We seek the biaxial strain in the (001) plane at which Ga6Sb3AsP2 (Pm) attains a mean nearest-neighbour distance of 2.437 Å to within 0.001 Å, determining it through PBEsol calculations in VASP. Only the settings -2.4, -1.6, -0.8 and 0 % are accessible to the calculations, which restricts the comparison to these points.

A calculation at -1.6 % provides the starting value of 2.447 Å.

The result so far was too high, and since stretching a crystal usually moves its atoms apart, the next run used -2.4 %, which gave 2.437 Å. This lies within the tolerance, and the search ended there.